# A search among crystals that contain bromine for a wanted density

Calculations with r2SCAN in VASP 6.6.1 are used to search 10 crystals that contain bromine. The target is a density of 7.450 g/cm³, with a tolerance of 0.100 g/cm³. One candidate is calculated at a time. The table gives the mean atomic mass of each candidate. These values are known in advance.

| candidate | mean atomic mass (u) |
|---|---|
| SnPbPBr (P2/m) | 109.2 |
| Cs8BrN2Cl (F-43m) | 100.6 |
| CuBr (rock salt) | 71.7 |
| Cs2PtBr3F3 (Fmm2) | 84.2 |
| CsGeI2Br (P4/mmm) | 107.8 |
| Bi4Se4I3Br (Pm) | 134.4 |
| CsCaBr3 (P6_3/mmc) | 82.5 |
| TlBr (CsCl type) | 142.1 |
| LaB2BrO4 (P-1) | 38.1 |
| Ba2PBr (R-3m) | 96.4 |

We draw on earlier results for crystals that contain bromine. In these, a higher mean atomic mass usually comes with a higher density. The search is guided accordingly.

The first candidate is Bi4Se4I3Br. Its density comes out as 6.508 g/cm³.

The value is too low. A higher mean atomic mass is called for, so TlBr comes next (142.1 u). The result is 7.398 g/cm³.

With this result the target is met. The search ends here.